### Crystals of space group I-42m: picking a crystal by its band gap

The task is to find, among 11 crystals of space group I-42m, one with a band gap of 1.2 eV, to within 0.1 eV. Each candidate needs its own LDA calculation in GPAW. Previous calculations supply the volume per atom of all candidates, listed below.

| candidate | volume per atom (Å³) |
|---|---|
| In4GeSb2Se | 30.715 |
| Al4GeSb2Se | 25.738 |
| Ga4GeSb2Se | 25.396 |
| SrCaTi2O6 | 11.125 |
| In4AsP3 | 25.260 |
| Cu2ZnSnSe4 | 21.897 |
| AlIn3P4 | 23.364 |
| Na4MgZn3As4 | 19.651 |
| Rb2AlInSe4 | 27.003 |
| AlGaIn2Sb4 | 30.502 |
| GaAl3N4 | 10.594 |

Among crystals of space group I-42m, those with a larger volume per atom mostly have a smaller band gap in earlier results, and this guides our choice.

The search begins with GaAl3N4. The calculation yields a band gap of 3.4 eV. That is too high, so the next candidate has a larger volume per atom: AlIn3P4, with 23.364 Å³. It gives 1.2 eV. That matches the target of 1.2 eV, and the search ends after two runs.